This section searches 10 crystals that contain tin for one with an effective hole mass of 2.03 mₑ. A deviation of 0.10 mₑ is allowed. Each candidate is calculated separately with LAK in VASP 6.6.1.

Earlier calculations give the band gap for every candidate. We collect them in the following table.

| candidate | band gap (eV) |
|---|---|
| ZnGa2SnN4 (Pm) | 0.823 |
| Si3Ge5Sn2 (I-4m2) | 0.540 |
| CsRbSn2Br6 (P4/mmm) | 1.045 |
| HfSiGeSnO8 (Imm2) | 3.277 |
| SiSnC2 (R3m) | 1.660 |
| Sn2Bi2O7 (Fd-3m) | 3.346 |
| TiSn3O8 (I-42m) | 2.838 |
| Si2GeSnO8 (Immm) | 3.436 |
| Cd4SiSnO8 (P2/m) | 1.230 |
| KSn4P3O12 (R3c) | 4.007 |

Among crystals that contain tin, a larger band gap mostly goes with a larger effective hole mass. This is known from earlier results. It helps us choose the next candidate.

For the first run, I chose KSn4P3O12. Its calculated effective hole mass is 2.14 mₑ. This result is too high. So the next candidate should have a smaller band gap. I chose Sn2Bi2O7, with a band gap of 3.346 eV. It gives 3.52 mₑ. Against the rule of thumb, Sn2Bi2O7 moved the result away from the target. This shows that the band gap is not all that counts. The search is not finished yet. Since the value is too high, the search moves to a smaller band gap. The next candidate is TiSn3O8, with 2.838 eV. It gives 2.07 mₑ. The result lies within the tolerance. This crystal is the answer, found after three runs.